The goal is to find, among 8 crystals of space group P3m1 that contain tellurium, a crystal whose density is 7.07 g/cm³ to within 0.08 g/cm³. The density was computed with PET-MAD-S 1.6 in UPET 0.3.1, candidate by candidate. Here are the candidates with their known mean atomic mass:

```
candidate    mean atomic mass (u)
GaAuTe2                       130
MgZn3Te2Se2                    79
Ge2SnTe2Se                    100
Zn3TeSeS                       72
Zn3CdTe4                      102
CdPbTeS                       120
Cd3TeSeS                       96
Hg3TeSeS                      140
```

For crystals of space group P3m1 that contain tellurium, earlier results suggest that those with a higher mean atomic mass mostly have a higher density too. That helps narrow down which candidate to try.

The first calculation is for Zn3CdTe4. It gives 5.65 g/cm³.

That's too low, so next is a crystal with a higher mean atomic mass: Hg3TeSeS, at 140 u. It gives 7.66 g/cm³.

A straight-line fit to the last two points suggests a mean atomic mass of about 129 u. That makes GaAuTe2 (130 u) the best remaining pick, and it comes out at 7.02 g/cm³.

This one meets the target of 7.07 g/cm³, so the search ends here after three runs.